Goal: find the pressure at which the maximum zone-centre phonon frequency without LO shift of AgPbAs (P4_2/mmc) reaches 293 cm⁻¹, within 1 cm⁻¹. Calculations with PBEsol in the unnamed code. The grid of settings is fixed at 0, 1.5, 3 and 6 GPa, so every run has to use one of these.

At 0 GPa the result is 281 cm⁻¹. Too low on the first run, which already used an extreme setting. The search can only continue on the opposite side. 3 GPa gives 294 cm⁻¹. This is within tolerance of the target, so the search ends.